# Which of the crystals of space group I4/mmm has the wanted Fermi velocity

I wanted one of 12 crystals of space group I4/mmm with a Fermi velocity of 10.9 ×10⁵ m/s, within 0.3 ×10⁵ m/s. The candidates were calculated one by one with SCAN in VASP.

From earlier calculations we already know the volume per atom of every candidate:

```
candidate  volume per atom (Å³)
TaAl3                     15.47
NbW2                      16.26
TaW2                      16.07
TaGa2Ni                   14.31
W2Mo                      15.50
Pt2Mo                     15.06
TaAl2Ni                   14.25
CuRh2                     12.93
LaC2                      17.01
Sn                        26.85
TaNiSi2                   13.16
TaPt2                     15.72
```

Among crystals of space group I4/mmm, the earlier data show volume per atom and Fermi velocity mostly rising together: a larger volume per atom usually means a higher Fermi velocity. The choice of candidates follows that.

The first calculation is for CuRh2. It gives 3.4 ×10⁵ m/s. Too low. Moving to a larger volume per atom, the next candidate is LaC2 (17.01 Å³), which gives 7.6 ×10⁵ m/s. The value falls short, so the search moves to a larger volume per atom. Sn, with 26.85 Å³, comes out at 15.7 ×10⁵ m/s. After three runs, I have to report that the search came up empty. The results and the search rule both point to a volume per atom somewhere between 17.01 Å³ and 26.85 Å³, and there's no untried candidate in that interval. LaC2's value of 7.6 ×10⁵ m/s was the nearest we got.